The aim is a strain normal to the plane of -0.546 % for InBAsP (P3m1), with a tolerance of 0.100 %. The required biaxial strain in the (10-10) plane is located by a series of PBEsol calculations in GPAW 26.7.0. The settings considered here are restricted to -1.6, -0.8, +0.8 and +1.6 %.

The first run, at +1.6 %, yields -1.060 %. It is known that a crystal that is stretched in a plane usually gets thinner across it. With the current value too low, the calculation was therefore repeated at -0.8 %, which yielded 0.591 %.

A linear estimate from the last two runs places the target near +0.85 %. The closest setting available is +0.8 %, and it yields -0.556 %. This lies within the tolerance, and the search was concluded after three runs.